Matching a wanted formation energy within crystals that contain tellurium

The task is to find, among 12 crystals that contain tellurium, a crystal whose formation energy is -0.38 eV/atom within 0.03 eV/atom. Calculations with PET-OMat-S+D3(BJ) in UPET treat one candidate after another. The table below gives the known mean atomic mass of every candidate.

| candidate | structure | mean atomic mass (u) |
|---|---|---|
| Zn6TeS5 | P31m | 57 |
| Cd5Te4Se | I-4 | 115 |
| Al4Te2SeS | P3m1 | 59 |
| Cu2HgSiTe4 | Ama2 | 108 |
| BiSb3Te3S3 | Cm | 105 |
| Hg2TeSe | P-4m2 | 152 |
| Sb3AsTe4Se2 | R3m | 111 |
| Sb2TeSe2 | R3m | 106 |
| Bi5SbTe9 | Cm | 154 |
| InBiSb6Te12 | Pm | 129 |
| Mo2TeS3 | Cm | 69 |
| Ga2Te2Se | Cc | 95 |

Earlier results for crystals that contain tellurium show that those with a higher mean atomic mass mostly have a higher formation energy. This guides the choice among the candidates. The first candidate is Cu2HgSiTe4, with a formation energy of -0.01 eV/atom. Since the value exceeds the target, Al4Te2SeS follows, with a lower mean atomic mass of 59 u. It yields -0.48 eV/atom. A straight line through the last two results puts the target at a mean atomic mass of about 69 u. Of the remaining candidates, Mo2TeS3 comes nearest, with 69 u, and it gives -0.82 eV/atom. The calculation for Mo2TeS3 moved away from the target. The mean atomic mass is therefore not the only guide, but the search goes on. Since the value falls short of the target, Sb2TeSe2 follows, with a higher mean atomic mass of 106 u. It yields -0.24 eV/atom. Based on a straight line through the last two values, the target lies at a mean atomic mass of approximately 97 u. The closest candidate not yet calculated is Ga2Te2Se, at 95 u, and its result is -0.37 eV/atom. Its value matches the target of -0.38 eV/atom within the tolerance, so this is the crystal the search looked for.